For TiTaAl10 (R-3), the aim is a density of 4.40 g/cm³, within 0.01 g/cm³. The question is what biaxial strain in the (11-20) plane gets there, and PBEsol calculations in VASP answer it. The search is confined to -1.5, -1, -0.5 and 0 %, as these are the only settings at which runs can be made.

Starting at 0 %, the calculation gives 4.31 g/cm³. It is well established that stretching a crystal usually lowers its density. Given that the current value is too low, −0.5 % is the natural next choice, and it yields 4.34 g/cm³. Going by a straight line through the last two runs, the target should be near −1.50 %. The nearest setting, −1.5 %, produces 4.40 g/cm³. That meets the target: at −1.5 %, the value is 4.40 g/cm³, after three runs in all.

The table below lists every run described above, in the order in which it was made.

| strain (%) | density (g/cm³) |
|---|---|
| 0 | 4.31 |
| −0.5 | 4.34 |
| −1.5 | 4.40 |